A step-by-step search among crystals that contain nitrogen for a target formation energy

Here is our question. Which of 10 crystals that contain nitrogen has a formation energy of -0.56 eV/atom, within 0.03 eV/atom? We calculate the formation energy for one candidate at a time, using PBE+D3(BJ) in SIESTA 5.4.2.

Here is a table of the volume per atom for all candidates. The values come from earlier calculations.

| candidate | structure | volume per atom (Å³) |
|---|---|---|
| Al2Ga2As3N | Cm | 19.829 |
| In2BrN | R3m | 23.849 |
| Si2GeSn3N8 | Pm | 13.938 |
| MgGeN2 | P3m1 | 12.268 |
| In2NCl | R3m | 22.477 |
| AlGa2In3N6 | Cm | 13.504 |
| MgSiN2 | Pna2_1 | 10.719 |
| MgSnN2 | P3m1 | 14.463 |
| MgSiN2 | P3m1 | 10.955 |
| Zn3AlGaN4 | Cc | 14.204 |

Earlier results for crystals that contain nitrogen show a trend. Those with a larger volume per atom mostly have a higher formation energy. We use this to guide our choice.

Our first choice is AlGa2In3N6. For it we obtain -0.48 eV/atom. The result is above what we want. We turn to MgGeN2, which has a smaller volume per atom of 12.268 Å³. Its calculation gives -0.56 eV/atom. This crystal fits. The search is over.